What biaxial strain in the (10-10) plane gives PtTeSe (P3m1) the wanted mean nearest-neighbour distance

Question: at which biaxial strain in the (10-10) plane does the mean nearest-neighbour distance of PtTeSe (P3m1) reach 2.6075 Å, within 0.0010 Å? I answer it with rev-vdW-DF2 calculations in VASP 6.6.1. Runs are possible at -3.6, -2.4, -1.2 and 0 % only, so I have to work with those points.

The first setting I try is -1.2 %. Result: 2.6163 Å. The last result is too high, and stretching a crystal usually moves its atoms apart. I therefore chose -3.6 % as the next setting. Result: 2.6005 Å. From a straight line through the last two runs the target should lie at about -2.5 %. At -2.4 %, the closest I can use, I get 2.6079 Å. This is close enough to 2.6075 Å, and the search ends.